### Biaxial strain in the (0001) plane and the volume per atom of NaLiTaNbO6 (R3)

Calculations with PET-MAD-S 1.6+D3(BJ) in UPET were used to find at which biaxial strain in the (0001) plane the volume per atom of NaLiTaNbO6 (R3) came to 11.37 Å³, within 0.03 Å³. Runs were possible only at 0, +1.2, +2.4 and +3.6 %.

At 0 %, the first result was 11.18 Å³. The value so far was too low. Since stretching a crystal usually gives it more volume, the next run used +1.2 %, which gave 11.37 Å³. That value was close enough to 11.37 Å³, and the search stopped there, having taken two runs.